A target density among crystals that contain sulfur

Out of 12 crystals that contain sulfur, we want the one with a density of 1.96 g/cm³, within 0.20 g/cm³. Candidates are calculated in turn with PET-OMAD-S, using UPET 0.3.1. Here is the mean atomic mass of every candidate, which we know beforehand.

| candidate | structure | mean atomic mass (u) |
|---|---|---|
| Pb4Se3S | Pmm2 | 137.22 |
| LaYS2 | P4/mmm | 72.98 |
| Li8SeS3 | Pm-3m | 19.22 |
| Sn4Se3S | Pmmm | 92.98 |
| CdPb2SeS2 | I4/mmm | 111.65 |
| CdS | P3_121 | 72.23 |
| Cd8TeSe3S4 | P3m1 | 87.00 |
| ZnCd4Se2S3 | Imm2 | 76.91 |
| MgCdSeS | Pmm2 | 61.94 |
| ScS | NiAs type | 38.51 |
| Na4SeS | P4/mmm | 33.83 |
| ZnHgS2 | P6_3mc | 82.52 |

Among crystals that contain sulfur, a higher mean atomic mass has mostly gone with a higher density in earlier results. That guides which candidate we try. The first calculation, for ZnHgS2, gives a density of 6.20 g/cm³. Too high. We move to a lower mean atomic mass and take Li8SeS3, with 19.22 u, which gives 2.04 g/cm³. That is close enough to 1.96 g/cm³. This crystal is the answer, and the search took two runs.